Runs with PBEsol in the unnamed code are used to find the share of Ir replaced by Co at which InFe3Ir4 (Pmmm) has a density of states near the Fermi level of 0.63 states/eV per atom, to within 0.02 states/eV per atom. Calculations are available only at the following settings: 0, 25, 50, 75 and 100 %.

Starting at 0 %, the result is 0.98 states/eV per atom. With the first value too high at an end of the available range, all remaining settings lie on one side of it. Next comes 50 %, at which the result is 0.78 states/eV per atom.

The change was in the right direction but too small. Going on to 75 % gives 0.73 states/eV per atom. That moved towards the target without reaching it, so the search goes further, to 100 %, which gives 0.63 states/eV per atom. That is close enough to 0.63 states/eV per atom, and no further runs are made. In total four runs were needed.